### Selecting, from crystals that contain tantalum, a crystal of given transverse speed of sound

Among 10 crystals that contain tantalum, one with a transverse speed of sound of 3.62 km/s within 0.07 km/s is sought. Candidates are calculated one after the other with PBEsol using the unnamed plane-wave code.

Values of the volume per atom, obtained in earlier calculations, are available for all candidates and are given below.

```
candidate	volume per atom (Å³)
Ti3TaMn4 (Fmmm)	13.0
TaO (Pm-3m)	12.3
Ta3Pt (Pm-3n)	16.9
Ta2Al3Ni (R-3m)	14.5
HfTa2C3 (P-3m1)	11.3
Ta8Co (I4/mmm)	16.8
Ti2TaSi6 (C222)	14.0
TaNbW2 (Heusler)	16.5
TaWMo2P4 (Pmm2)	14.5
ZrTaN2 (Pmma)	11.0
```

The choice of candidates draws on earlier results for crystals that contain tantalum, which indicate that a larger volume per atom mostly goes together with a lower transverse speed of sound.

For Ta8Co, the first crystal considered, the transverse speed of sound comes out as 2.08 km/s. To raise the result, a candidate with a smaller volume per atom is selected, namely Ti3TaMn4 (13.0 Å³). It yields 3.24 km/s. This value is too low, so a crystal with a smaller volume per atom is considered next: TaO, whose volume per atom is 12.3 Å³. It gives 3.69 km/s. As this value is within the tolerance of the target, the search is concluded, and this crystal is the one sought.